## Screening crystals with the rock-salt structure that contain arsenic for a target formation energy

The search is for a crystal among 12 crystals with the rock-salt structure that contain arsenic whose formation energy is -1.11 eV/atom within 0.07 eV/atom. Calculations with PET-OMat-S in UPET are done for one candidate at a time.

Values of mean nearest-neighbour distance known from earlier calculations are listed below for each candidate:

<table>
<tr><th>candidate</th><th>mean nearest-neighbour distance (Å)</th></tr>
<tr><td>TaAs</td><td>2.636</td></tr>
<tr><td>TiAs</td><td>2.597</td></tr>
<tr><td>ScAs</td><td>2.746</td></tr>
<tr><td>SnAs</td><td>2.898</td></tr>
<tr><td>InAs</td><td>2.875</td></tr>
<tr><td>YAs</td><td>2.915</td></tr>
<tr><td>GaAs</td><td>2.694</td></tr>
<tr><td>BAs</td><td>2.303</td></tr>
<tr><td>ErAs</td><td>2.886</td></tr>
<tr><td>NiAs</td><td>2.458</td></tr>
<tr><td>ZrAs</td><td>2.735</td></tr>
<tr><td>FeAs</td><td>2.473</td></tr>
</table>

The choice was guided by a trend seen in earlier results for crystals with the rock-salt structure that contain arsenic: a larger mean nearest-neighbour distance mostly comes with a lower formation energy.

A first calculation for ScAs yields -1.37 eV/atom. The value is too low. A candidate with a smaller mean nearest-neighbour distance, GaAs at 2.694 Å, was calculated next and yields 0.00 eV/atom. A linear estimate from the last two results places the target near a mean nearest-neighbour distance of 2.736 Å. The closest remaining candidate is ZrAs, at 2.735 Å, which gives -1.09 eV/atom. A value of -1.09 eV/atom is found for ZrAs, which meets the target. Three runs were made.